The share of As replaced by P at which the lattice parameter c of Ga3CuAs2Te2 (P-4m2) attains 11.73 Å, to within 0.01 Å, is to be determined. For this purpose, calculations are carried out with PET-MAD-S 1.6+D3(BJ) using UPET 0.3.1. The settings open to calculation are restricted to 0, 25, 50, 75 and 100 %.

The search is begun at 75 %, where 11.66 Å is obtained.

This value is too low. Since a single run does not show in which direction to proceed, a second run is made at 25 %. It gives 11.73 Å.

The deviation from the target of 11.73 Å is within the tolerance, so the search stops here, after two runs in all.